To find the biaxial strain in the (0001) plane that brings the volume per atom of NiCu3 (R-3m) to 10.907 Å³ (within 0.030 Å³), a series of PBEsol calculations was run in VASP. Only the following settings can be checked: -2, -1, 0, +1 and +2 %.

First, at 0 %: 11.043 Å³. The value so far is too high. Since stretching a crystal usually gives it more volume, the next run moves to -1 %, which gives 10.900 Å³. This lies within tolerance of the target of 10.907 Å³, and the search ends after two runs. An exact value of 10.907 Å³ would correspond to roughly -0.95 %, interpolated between runs.